## Finding the thickness of a film with (100) faces that gives MgZn3S4 (Pmn2_1) a chosen minimum direct gap

The aim is a minimum direct gap of 3.702 eV for MgZn3S4 (Pmn2_1), within 0.030 eV, and the setting to vary is the thickness of a film with (100) faces. Each run is a PBE+D3(BJ) calculation in SIESTA. I should add that the structures themselves were relaxed earlier with PBEsol, not with the method used for these values. Runs are possible at 3.8, 5.7, 7.7 and 9.6 Å, and at no other settings.

The first run, at 9.6 Å, gives 3.144 eV.

Since the first run sat at the edge of the range and fell short, I can only move in one direction. I take 5.7 Å and obtain 3.309 eV.

Right direction, too small a step. Moving on to 3.8 Å, I find 3.711 eV.

That meets the target 3.702 eV within the tolerance, and I stop.